Using SevenNet-l3i5 in SevenNet 0.13.0, we calculate the Young's modulus of 9 crystals of four elements one by one until a value of 33 GPa, within 7 GPa, is found. Earlier calculations provide the mean nearest-neighbour distance for every candidate. These values are collected below.

| candidate | mean nearest-neighbour distance (Å) |
|---|---|
| Ba2HfVO6 (P4/mmm) | 2.1780 |
| Ba2SrSn3O9 (Cmmm) | 2.2459 |
| SnPbSO2 (P4/mmm) | 2.3348 |
| Li4Al3GaO8 (P1) | 1.8404 |
| Cd5Te2SeS2 (R3m) | 2.6716 |
| Zn3CdSe2S2 (P3m1) | 2.4440 |
| Hf2Co4Si3Ge (Amm2) | 2.3580 |
| Li4In2SnPb (R-3m) | 2.9527 |
| MnCoRu2Ge2 (P3m1) | 2.4870 |

The choice of the next candidate follows a tendency seen in earlier results for crystals of four elements, where a larger mean nearest-neighbour distance mostly goes with a lower Young's modulus. For Zn3CdSe2S2, the first candidate, the Young's modulus comes out as 54 GPa. The result lies above the target. Moving to a larger mean nearest-neighbour distance, we calculate MnCoRu2Ge2 (mean nearest-neighbour distance 2.4870 Å) and find 102 GPa. The calculation for MnCoRu2Ge2 does not follow the rule of thumb, since the result moves away from the target. Other factors besides the mean nearest-neighbour distance matter, so we continue. Since the result is too high, the next candidate should have a larger mean nearest-neighbour distance. We choose Cd5Te2SeS2, with 2.6716 Å, and obtain 37 GPa. The search thus ends with this crystal, which meets the target within the tolerance.